Search over biaxial strain in the (100) plane for a set volume per atom in Zr2Nb3C2N3 (I4mm)

For Zr2Nb3C2N3 (I4mm), the biaxial strain in the (100) plane is varied until the volume per atom comes within 0.1 Å³ of 11.9 Å³. All runs use r2SCAN in VASP. Only -3, -1.5, 0, +1.5 and +3 % can be used as settings.

The first calculation is done at 0 %. It gives 11.7 Å³. The last result was too low. The choice of the next setting follows from the fact that stretching a crystal usually gives it more volume. That setting is +3 %. It yields 12.2 Å³. By a straight line through the last two results, the target lies at about +1.2 %. +1.5 % is the nearest setting that can be used. It gives 11.9 Å³. The search ends here, after three runs. The result is within the tolerance.

The table below lists every run in chronological order.

| strain (%) | volume per atom (Å³) |
|---|---|
| 0 | 11.7 |
| 3 | 12.2 |
| 1.5 | 11.9 |